### Finding the strain along [0001] under uniaxial stress that gives Si5SnC6 (R3) the wanted minimum direct gap

Our question is this: which strain along [0001] under uniaxial stress brings the minimum direct gap of Si5SnC6 (R3) to 2.505 eV, to within 0.010 eV? To find out, we run calculations with PBEsol in VASP. One practical point before we go on: calculations can be done only at -3, -2, -1 and 0 %.

The first run, at -2 %, gives 2.679 eV.

We are above the target, and one run is not enough to know the direction. So the next run is at -1 %, and it gives 2.585 eV.

Following a straight line through the last two runs, the target should be at about -0.1 %. So we try 0 %, the nearest available setting, and get 2.498 eV.

We have hit the target of 2.505 eV closely enough, so no more runs are needed. In total the search took three runs.

Here are all the runs from this walkthrough, shown in the order we ran them.

| strain (%) | minimum direct gap (eV) |
|---|---|
| -2 | 2.679 |
| -1 | 2.585 |
| 0 | 2.498 |